I ask at which pressure the mean nearest-neighbour distance of Si3GeSnC3 (P3m1) reaches 1.987 Å, within 0.001 Å, and answer this with rev-vdW-DF2 calculations in VASP. For this question I was limited to 0, 1, 2, 3 and 4 GPa.

I start at 0 GPa and obtain 2.002 Å. At this point my result was too high. It is known that pressure usually brings the atoms closer together, so the next setting I chose was 1 GPa, and it yielded 1.998 Å. Drawing a straight line through the two most recent results, I place the target at about 3.8 GPa. The calculation at 4 GPa, the closest setting available, yields 1.987 Å. The result agrees with 1.987 Å within the tolerance, which concluded the search. In total I made three runs.